The question is at which biaxial strain in the (100) plane the mean nearest-neighbour distance of Ti4CN3 (Cmmm) reaches 2.141 Å, within 0.001 Å. This can be answered with calculations using SevenNet-l3i5 in SevenNet 0.13.0. The set of settings is fixed at -1, -0.5, 0, +0.5 and +1 %, and runs outside that set are not possible.

At 0 % the result is 2.134 Å. So far the result is too low, and because stretching a crystal usually moves its atoms apart, the search moves to +0.5 %. That run gives 2.139 Å. The result moved toward the target but did not reach it. A run further along, at +1 %, gives 2.141 Å. This result is close enough to 2.141 Å, and the search ends after three runs.